Search for the pressure at which O (C2/m) reaches a target lattice parameter b

This section describes a search for the pressure that brings the lattice parameter b of O (C2/m) to 2.974 Å, with a tolerance of 0.020 Å. All runs use HSE06+D3 in VASP 6.6.1. No setting other than 0, 3, 4.5 and 6 GPa can be used in a run.

At 0 GPa, a value of 3.436 Å is obtained in the first run. Because pressure usually shortens the lattice parameters and the current value is too high, 3 GPa is chosen for the next run. It yields 3.096 Å.

The last two runs are joined by a straight line, which meets the target at roughly 4.1 GPa. A run at 4.5 GPa, the nearest available setting, yields 3.024 Å. A straight line through the last two runs reaches the target at about 5.5 GPa. The nearest available setting, 6 GPa, is used next and gives 2.974 Å. With this result inside the tolerance, the search is complete after four runs.